At what strain along [100] under uniaxial stress does the volume per atom of Zn2CdHg2Te5 (Imm2) reach 32.384 Å³, within 0.010 Å³? Calculations with PBEsol in SIESTA 5.4.2 were used to find out. Calculations are available only at the following settings: 0, +0.75, +1.5 and +2.25 %.

A first calculation at 0 % yields 32.274 Å³. The value so far is too low. Since stretching a crystal usually gives it more volume, the next setting to try is +0.75 %, which gives 32.346 Å³. The last step went the right way but not far enough, so the next run is at +1.5 %, further on. It gives 32.415 Å³. Neither +0.75 % nor +1.5 % gives a result within the tolerance, although these two neighbours enclose the target of 32.384 Å³. A straight line between their results reaches the target near +1.16 %. The best available setting is +1.5 %, which gives 32.415 Å³.